### Target maximum atomic spin moment within a set of crystals that contain aluminium

This report tracks a search among 11 crystals that contain aluminium for a maximum atomic spin moment of 3.69 μB within 0.20 μB, using PBE+U in VASP 6.6.1, one candidate per run. Earlier calculations have already provided the volume per atom of every candidate:

| candidate | structure | volume per atom (Å³) |
|---|---|---|
| AlFeBO4 | Pnma | 9.29 |
| Cr2Al2Sb2O9 | Pbam | 12.92 |
| Eu10AlGa3Ru6 | R3 | 25.40 |
| Al2FeF9 | P-3m1 | 12.94 |
| Mn2AlF9 | C2/c | 14.69 |
| Eu10Zn3AlRu6 | R3 | 25.19 |
| Eu2Mn5Al12 | R-3m | 16.78 |
| VAlNiO4 | Imma | 10.42 |
| EuCrAl3 | P6_3/mmc | 19.57 |
| GdAlRh | Pnma | 19.73 |
| Ba2Al3NiO8 | P2_1 | 15.49 |

The choice is guided by earlier results for crystals that contain aluminium: there, a larger volume per atom mostly means a larger maximum atomic spin moment.

The first candidate is Eu10AlGa3Ru6, with a maximum atomic spin moment of 6.78 μB.

This is too high, so next is a crystal with a smaller volume per atom: Eu2Mn5Al12, with 16.78 Å³. It gives 6.70 μB.

Above target. The next candidate, AlFeBO4, has a smaller volume per atom of 9.29 Å³ and gives 3.75 μB.

This crystal is therefore the one looked for. Search complete after three runs.